**Search among crystals of two elements for a given Young's modulus**

Among 9 crystals of two elements, a crystal with a Young's modulus of 91.76 GPa is sought, within a tolerance of 8.00 GPa. Each candidate is calculated in turn, with MACE-MPA-0 in MACE 0.3.16.

From previous calculations, the following values of the mean nearest-neighbour distance are known for the candidates.

| candidate | structure | mean nearest-neighbour distance (Å) |
|---|---|---|
| Co2Rh | CdI2 type | 2.508 |
| Ni2Pd | I4/mmm | 2.523 |
| MgGa3 | Cu3Au type | 2.979 |
| W2N | P-31m | 2.122 |
| Ge9Sn | Imm2 | 2.495 |
| AgPd | P4/mmm | 2.861 |
| GaFe5 | Cmmm | 2.488 |
| CoCu | P4/nmm | 2.473 |
| BaB6 | Pm-3m | 1.935 |

The choice is guided by a trend seen in earlier results for crystals of two elements: where the mean nearest-neighbour distance is larger, the Young's modulus is mostly lower.

1. The search began with W2N. Its Young's modulus came out as 238.50 GPa.
2. Too high. Following the rule of thumb, Ni2Pd was chosen next for its larger mean nearest-neighbour distance of 2.523 Å, and it gave 212.93 GPa.
3. As the value is too high, the search moved to a larger mean nearest-neighbour distance, choosing MgGa3 (2.979 Å). The calculation gave 29.93 GPa.
4. Drawing a straight line through the previous two results pointed to a mean nearest-neighbour distance of about 2.825 Å. Among those left, AgPd (2.861 Å) was closest. Its result was 99.38 GPa.

This identifies the crystal in question, and no further candidates were examined.